### The shear modulus of crystals of space group Imm2 that contain tin: locating a target value

Which crystal has a shear modulus of 21 GPa, within 4 GPa? There are 15 crystals of space group Imm2 that contain tin to choose from. We calculate the shear modulus for one at a time, with MACE-MPA-0 in MACE.

Earlier calculations give the mean nearest-neighbour distance of each candidate. They are listed below.

```
candidate   mean nearest-neighbour distance (Å)
Zn3CdSn2O8                                2.081
GeSn8C                                    2.630
Si2GeSnC2                                 2.074
SiGe2SnO8                                 1.867
BaTiSnPbO6                                2.067
Si6GeSn2C7                                1.989
Si4SnC5                                   1.922
GeSnPb4C4                                 2.325
Si9Sn5                                    2.499
Zr3Sn3N8                                  2.134
Si4GeSnC4                                 1.989
Si5Sn                                     2.414
HfSiGeSnO8                                1.876
SiGeSn2O8                                 1.875
Ge3Sn4Pb3                                 2.747
```

To choose, we look at earlier results for crystals of space group Imm2 that contain tin. There, a lower shear modulus mostly goes with a larger mean nearest-neighbour distance.

First we calculate Si5Sn. This gives 39 GPa. We are too high. A crystal with a larger mean nearest-neighbour distance should help. Si9Sn5 has 2.499 Å and gives 21 GPa. So this is the crystal we wanted. The search took two runs.